**A prescribed density for ZnCdTeSe (P3m1) and the biaxial strain in the (11-20) plane required to reach it**

The biaxial strain in the (11-20) plane at which the density of ZnCdTeSe (P3m1) attains 5.55 g/cm³, to within 0.01 g/cm³, is to be determined. For this purpose, calculations are carried out with PBEsol using VASP. The settings open to calculation are restricted to -1, 0, +1 and +2 %.

The search is begun at 0 %, where 5.68 g/cm³ is obtained. Because the current result is too high and stretching a crystal usually lowers its density, the search proceeds to +1 %. The value found there is 5.62 g/cm³. From a straight line through the two most recent results, the target is expected at about +2.2 %. At +2 %, the closest setting available, 5.56 g/cm³ is obtained. The tolerance is thereby met, and no further runs are needed.